### Search over pressure for a given lattice parameter a of CuAgCl2 (P-4m2)

The question is at which pressure the lattice parameter a of CuAgCl2 (P-4m2) comes to 3.576 Å, within 0.010 Å. The runs use PBE+D4 in CP2K. Runs are possible only at 0, 1, 2, 3 and 4 GPa.

Run 1 is at 2 GPa. It gives 3.622 Å. The value is too high. We know that pressure usually shortens the lattice parameters. So we move to 4 GPa. The result is 3.487 Å. From the last two runs, a straight line puts the target at about 2.7 GPa. At 3 GPa, the closest setting, the run gives 3.550 Å. No setting meets the tolerance. The neighbouring settings 2 GPa and 3 GPa give results on either side of 3.576 Å. Neither is close enough. The closest is 3 GPa, with 3.550 Å. A straight line between the two results reaches 3.576 Å at about 2.6 GPa.